Calculations with PBE (GPAW 26.7.0) are used to find the thickness of a film with (10-10) faces that brings the ionisation energy of AlAs (wurtzite) to 5.63 eV, within 0.01 eV. Calculations are available only at the following settings: 3.5, 7, 10.5 and 14 Å.

An initial run at 7 Å gives 5.39 eV. This is below the target. A second run at 10.5 Å establishes the direction and gives 5.34 eV.

Since the previous step increased the deviation, the next setting is 3.5 Å, on the other side, with 5.62 eV. As this is within tolerance of the target value, no further runs are needed.

The runs, in chronological order, are summarized in the following table.

\begin{tabular}{lr}
\hline
thickness (Å) & ionisation energy (eV) \\
\hline
7 & 5.39 \\
10.5 & 5.34 \\
3.5 & 5.62 \\
\hline
\end{tabular}